Among 14 films that contain titanium, we look for a work function of 3.22 eV, with a tolerance of 0.06 eV. The work function is calculated with r2SCAN in VASP 6.6.1, one crystal after another. The table below lists the mean nearest-neighbour distance of each candidate, taken from earlier calculations.

| candidate | crystal structure | film | mean nearest-neighbour distance (Å) |
|---|---|---|---|
| HfTiC(010) | Cmmm | 15.3 Å | 2.17 |
| HfTi3(0001) | P6_3/mmc | 7.0 Å | 2.84 |
| ZrTiN(100) | Pmn2_1 | 6.3 Å | 2.04 |
| TiVCN(110) | P4/mmm | 4.1 Å | 2.00 |
| TiPdGe(10-10) | P-62m | 7.6 Å | 2.55 |
| HfTiSiGe(010) | P2_1/m | 7.4 Å | 2.54 |
| HfTiN2(110) | P4/mmm | 4.4 Å | 2.12 |
| TiAl3(111) | Cu3Au type | 6.8 Å | 2.74 |
| Ti2N(001) | rutile | 4.5 Å | 1.96 |
| TiAl2(001) | I4_1/amd | 18.1 Å | 2.72 |
| HfTi3N2(010) | Amm2 | 13.9 Å | 2.08 |
| TiW3(100) | C2/m | 13.4 Å | 2.69 |
| Ti2NbWO8(001) | Immm | 6.8 Å | 1.91 |
| HfTiN(010) | Cmmm | 7.5 Å | 2.12 |

The choice is guided by a trend seen in earlier results for films that contain titanium: a larger mean nearest-neighbour distance mostly means a larger work function. Our first choice is HfTi3(0001), with a result of 4.42 eV. The result is above the target. Next is HfTiC(010), with a smaller mean nearest-neighbour distance of 2.17 Å, which gives 3.57 eV. We need a lower value, so we choose TiVCN(110) with its smaller mean nearest-neighbour distance of 2.00 Å. It gives 3.20 eV. This crystal meets the target of 3.22 eV, so the search stops after three runs.